Which of 9 crystals of space group R-3 has a longitudinal speed of sound of 5.7 km/s, within 0.2 km/s? I calculate the longitudinal speed of sound one candidate at a time with SevenNet-0 in SevenNet.

The mean atomic mass is already known for each candidate, as listed below.

```
candidate	mean atomic mass (u)
La2AlRuO6	50
CdPbO3	74
Mg2TiSiO6	22
MnSiO3	26
TaPb2BiO6	90
Zr3Au4	152
Lu2YAlO6	56
YSc2AlO6	30
Ta6Nb	168
```

Among crystals of space group R-3, a higher mean atomic mass has mostly gone with a lower longitudinal speed of sound in earlier results. This guides which candidate I try next.

The first candidate is MnSiO3, and its longitudinal speed of sound comes out as 7.8 km/s.

Too high. I pick TaPb2BiO6, with a higher mean atomic mass of 90 u, and get 4.1 km/s.

A straight line through the last two results puts the target at a mean atomic mass of about 62 u. Of those left, Lu2YAlO6 comes nearest (56 u), and it gives 5.6 km/s.

This crystal fits the requirement. Search complete.